Selecting a crystal from crystals that contain zinc by its effective hole mass

The aim is to find which of 11 crystals that contain zinc has an effective hole mass of 0.75 mₑ, within 0.10 mₑ. The effective hole mass is calculated for one candidate at a time, with PBE in SIESTA. The geometries used here come from an earlier relaxation with PBEsol.

Earlier calculations provide the band gap of the candidates. The following table summarises them.

| candidate | structure | band gap (eV) |
|---|---|---|
| ZnPdP4 | Pc | 0.50 |
| Zn5CdTe5S | P3m1 | 0.48 |
| MgZnSn2O6 | R3 | 2.05 |
| Ca2Hf4ZnSnO12 | Immm | 3.25 |
| Zn2In2CdO6 | R3m | 0.33 |
| ZnSnBi2O6 | R3 | 3.05 |
| ZnIn2S4 | spinel | 1.50 |
| Zn3Hg2SeS4 | R3m | 0.76 |
| ZnCdGe2O6 | R3 | 1.96 |
| Zn2Ga2CdO6 | R3m | 0.32 |
| Zn2Al2CdO6 | R3m | 0.69 |

The choice of candidates rests on earlier results for crystals that contain zinc. In these, the effective hole mass is mostly larger where the band gap is larger. Zn5CdTe5S is calculated first. The result is 0.30 mₑ. A result that is too low calls for a larger band gap. The candidate Zn2Al2CdO6 has 0.69 eV. It yields 1.18 mₑ. Line through the last two results: band gap ≈ 0.59 eV. Nearest candidate left is ZnPdP4 at 0.50 eV. It gives 0.73 mₑ. The result meets the target of 0.75 mₑ within the tolerance. This crystal is the one sought, and the search ends after three runs.